Goal: a minimum direct gap of 4.398 eV for ZrHfSiGeO8 (I-4), within 0.005 eV, by choosing the strain along [001] under uniaxial stress. Method: PBEsol, run in VASP 6.6.1. Only the settings -2.4, -1.6, -0.8 and 0 % are open to us.

We begin at 0 %. The result is 4.463 eV.

The search starts at the edge of the range of settings. That first value is already too high. So every remaining candidate lies on one side. Next comes -0.8 %. The result is 4.435 eV.

The last two runs define a straight line. That line hits the target at roughly -1.86 %. The run at -1.6 %, the nearest setting, gives 4.401 eV.

This meets the target within the tolerance. The search took three runs.